**Finding the pressure that gives ZnTe (P6_3mc) a chosen volume per atom**

The aim is a volume per atom of 26.90 Å³ for ZnTe (P6_3mc), within 0.10 Å³, and the setting to vary is the pressure. Each run is a PET-MAD-S 1.6+D3(BJ) calculation in UPET. Keep in mind that the only settings I am able to compute are 0, 2, 4 and 6 GPa.

I begin at 0 GPa, which gives 27.97 Å³. The value so far is too high. Since pressure lowers the volume per atom, I move to 2 GPa, which gives 26.95 Å³. This is near enough to 26.90 Å³, and the search is finished.